## Finding a given work function among films that contain zirconium

We look for a work function of 3.924 eV, within 0.040 eV, among 11 films that contain zirconium. Each candidate gets its own PBEsol calculation in VASP 6.6.1. For each candidate, the mean nearest-neighbour distance is known from earlier calculations. The table shows these values.

| candidate | crystal structure | film | mean nearest-neighbour distance (Å) |
|---|---|---|---|
| ZrCuSiP(100) | P4/nmm | 7.1 Å | 2.412 |
| ZrPtSi(001) | Pnma | 11.3 Å | 2.553 |
| MgZr3(111) | Cu3Au type | 5.1 Å | 2.929 |
| ZrTiSi4(110) | C2/m | 7.0 Å | 2.471 |
| Zr2CN(11-20) | R-3m | 9.8 Å | 2.217 |
| Zr4ZnPt(100) | – | 11 Å, Zr at the surface | 2.776 |
| ZrTi2(10-10) | P6/mmm | 12.1 Å | 2.726 |
| Th3Zr2N5(001) | – | 13 Å, Zr at the surface | 2.313 |
| ZrN(10-10) | – | 8 Å, Zr at the surface | 2.221 |
| ZrTiN2(11-20) | P-6m2 | 4.6 Å | 2.010 |
| MgZrInRu(110) | P4mm | 11.6 Å | 2.743 |

Earlier results for films that contain zirconium show that a larger mean nearest-neighbour distance mostly goes with a larger work function. This guides the choice among these candidates. ZrN(10-10) is calculated first and gives 3.444 eV. Since the result is too low, the next choice is ZrTiSi4(110), with a larger mean nearest-neighbour distance of 2.471 Å. The calculation gives 3.243 eV. The result for ZrTiSi4(110) moved away from the target, against the rule of thumb. So the mean nearest-neighbour distance is not all that counts. The search continues. Since the result is too low, the next choice is MgZr3(111), with a larger mean nearest-neighbour distance of 2.929 Å. The calculation gives 4.019 eV. A straight line through the two latest results hits the target at a mean nearest-neighbour distance of roughly 2.873 Å. The best match left is Zr4ZnPt(100) with 2.776 Å. Its value is 3.918 eV. Its result lies within the tolerance of the target value, 3.924 eV. This crystal is the one sought.